Using VASP with revTPSS, we calculate the mean nearest-neighbour distance of 8 crystals that contain yttrium one by one until one comes to 2.242 Å, within 0.040 Å. The following table gives the known mean atomic mass for all candidates.

| candidate | structure | mean atomic mass (u) |
|---|---|---|
| LaYN2 | P4/mmm | 64 |
| Y2CdS4 | spinel | 60 |
| LaYAl2O6 | P-3m1 | 38 |
| YGa2 | P6/mmm | 76 |
| YBi | rock salt | 149 |
| YNiSb | half-Heusler | 90 |
| YAl2InN4 | Cmmm | 39 |
| YSn3 | Cu3Au type | 111 |

In earlier results for crystals that contain yttrium, the mean atomic mass and the mean nearest-neighbour distance mostly rose together, with a higher mean atomic mass matching a larger mean nearest-neighbour distance. This informs which candidate comes next. Starting with LaYAl2O6, we obtain 1.951 Å. Too low. The next choice is LaYN2, whose mean atomic mass of 64 u is higher, and its result is 2.555 Å. From the last two results, a linear estimate points to a mean atomic mass of roughly 51 u. Among those left, Y2CdS4 is closest with 60 u. It returns 2.622 Å. Y2CdS4 did not follow the expected trend: its result lies further from the target. Other factors besides the mean atomic mass matter, and the search continues. Since the value is above the target, we turn to YAl2InN4, with a lower mean atomic mass of 39 u. It returns 2.236 Å. With this, the crystal that was looked for is found.